At what biaxial strain in the (001) plane does the volume per atom of VH2 (fluorite) come to 6.00 Å³, within 0.01 Å³? This is answered by calculations with r2SCAN, carried out in the unnamed code. The settings covered by the runs are -1.5, -1, -0.5 and 0 %. No other settings can be checked with this data.

At 0 %, the first calculation gives 6.12 Å³. The value so far is too high. Since stretching a crystal usually gives it more volume, the next run uses -1 %, which gives 6.04 Å³.

A straight line through the last two runs reaches the target at about -1.50 %. The nearest available setting is -1.5 %, which gives 6.01 Å³. The result is within the tolerance, so the search stops here.

The following table gives each of these runs in turn, in the same order as they were carried out.

<table>
<tr><th>strain (%)</th><th>volume per atom (Å³)</th></tr>
<tr><td>0</td><td>6.12</td></tr>
<tr><td>-1</td><td>6.04</td></tr>
<tr><td>-1.5</td><td>6.01</td></tr>
</table>